Target: a volume per atom of 28.963 Å³, within 0.500 Å³, among 15 crystals that contain tellurium. Each candidate is calculated separately with PBEsol in VASP.

The candidates, with their mean atomic mass, which is known already:

```
candidate	structure	mean atomic mass (u)
Y2TeO2	I4/mmm	67
Hg4TeS3	Cm	128
Cu4GeSnTe6	Cm	101
BaSr3Te4	Pm-3m	114
Fe2TeO	R-3m	64
Zn4Cd4Te5Se3	Pm	99
Zn8Te4SeS3	I-4m2	76
Pb4TeSe3	R-3m	149
GaTlTe2	I4/mcm	132
Bi2P2Te2S	P2/m	110
ZnSn2Te3	P-3m1	114
Zn2CdHgTe4	P3m1	119
HgSnTeS	P4/mmm	120
GeBi2Te2S2	I-4m2	116
Ge4TeSeS2	Pm	70
```

The choice leans on earlier results for crystals that contain tellurium, where a higher mean atomic mass has mostly meant a larger volume per atom. First candidate: BaSr3Te4. Its volume per atom comes out at 37.748 Å³. Too high. Going to a lower mean atomic mass, I picked Zn8Te4SeS3 (76 u), which gives 23.800 Å³. A linear estimate from the two most recent results suggests a mean atomic mass of approximately 90 u. The nearest remaining candidate is Zn4Cd4Te5Se3, with 99 u, which yields 28.672 Å³. This result fits, so this crystal is the answer and the search ends.